# A target electron affinity among single layers

To find which of 12 single layers reaches an electron affinity of 4.383 eV within 0.080 eV, calculations with r2SCAN+D3(BJ) in the unnamed code are made candidate by candidate. Listed below is the band gap of each candidate, taken from earlier calculations.

<table>
<tr><th>candidate</th><th>band gap (eV)</th></tr>
<tr><td>SbSe2</td><td>1.359</td></tr>
<tr><td>AsSe2</td><td>2.032</td></tr>
<tr><td>InSbS</td><td>2.171</td></tr>
<tr><td>AgNO2</td><td>1.398</td></tr>
<tr><td>GeSnS4</td><td>1.727</td></tr>
<tr><td>Cu2SO4</td><td>2.412</td></tr>
<tr><td>Al2GaTe3</td><td>2.016</td></tr>
<tr><td>Bi2Sb4Te9</td><td>0.987</td></tr>
<tr><td>Sb4Se3S3</td><td>0.731</td></tr>
<tr><td>BiSe2</td><td>1.486</td></tr>
<tr><td>IrBr3</td><td>2.142</td></tr>
<tr><td>ZrSnS4</td><td>0.660</td></tr>
</table>

For single layers, earlier results indicate that the electron affinity is mostly smaller where the band gap is larger. The search uses this as a guide. First comes AsSe2, with an electron affinity of 3.443 eV. That is too low, so a crystal with a smaller band gap comes next: AgNO2, whose band gap is 1.398 eV. It gives 5.059 eV. A straight line through the last two results puts the target at a band gap of about 1.663 eV. Of those left, GeSnS4 comes nearest (1.727 eV), and it gives 4.333 eV. The crystal thus meets the target within the tolerance, and the search ended.